This section searches 15 crystals of the CsCl type for one with a density of 4.79 g/cm³ within 0.30 g/cm³. Each candidate's density is calculated in turn with PET-OMAD-S, using UPET. The candidates, with their previously known mean atomic masses, are these:

| candidate | mean atomic mass (u) |
|---|---|
| CaTl | 122 |
| AgRu | 104 |
| KBa | 88 |
| ScCd | 79 |
| BaZn | 101 |
| LiBr | 43 |
| YIn | 102 |
| LiTl | 106 |
| RbAu | 141 |
| TaAu | 189 |
| YTl | 147 |
| AlGa | 48 |
| AgSn | 113 |
| RbI | 106 |
| GaRh | 86 |

Earlier results for crystals of the CsCl type show that those with a higher mean atomic mass mostly have a higher density, and this guides the choice of candidates.

The first candidate is GaRh, whose density comes out at 10.75 g/cm³. The result lies above the target. The next choice, AlGa, has a lower mean atomic mass of 48 u and gives 4.70 g/cm³. This is the crystal that was sought, and the search ends here.